This section searches 14 point defects in crystals that contain silicon for one with a substitution energy of 2.17 eV. A deviation of 0.20 eV is allowed. Each candidate is calculated separately with PBEsol in the unnamed code. The table below lists the change in volume per atom of each candidate. These values come from earlier calculations.

```
candidate   crystal structure                      defect  change in volume (%)
Si3N4                  P6_3/m   S-doped, cell of 42 atoms                   2.9
W2MoSi4Ge2               Fmm2   V-doped, cell of 27 atoms                  -0.6
Rh3Si2                  P-3m1  Co-doped, cell of 30 atoms                  -1.0
TiSi2O6                    C2  Ga-doped, cell of 36 atoms                  -0.9
NiPdSi2                Pmn2_1  Fe-doped, cell of 32 atoms                  -1.6
SiGe                     R-3m  Mg-doped, cell of 28 atoms                   1.2
NiSi                     Pnma  Ge-doped, cell of 32 atoms                   0.7
W5Si6Ge4                   Cm  Zn-doped, cell of 30 atoms                  -0.1
ZrNi2Si2               I4/mmm  Cu-doped, cell of 25 atoms                   0.4
SiN2                     Pa-3  Sn-doped, cell of 48 atoms                   2.9
Ni2PtIrSi4                 Pm  Ag-doped, cell of 32 atoms                   1.9
ScInSi2O7                  C2  Pb-doped, cell of 44 atoms                   1.4
Si2GeC                   P3m1  As-doped, cell of 36 atoms                   0.1
SrPt2Si                P6_222  La-doped, cell of 36 atoms                   0.0
```

We use a trend to guide the search. For point defects in crystals that contain silicon, earlier results link a larger change in volume per atom to a higher substitution energy in most cases.

The first candidate is La-doped SrPt2Si. Its substitution energy comes out as -0.59 eV.

The result falls short of the target. The next crystal needs a larger change in volume per atom. Pb-doped ScInSi2O7 fits this with 1.4 %. Its result is 2.22 eV.

This crystal meets the target. No further candidates need to be checked.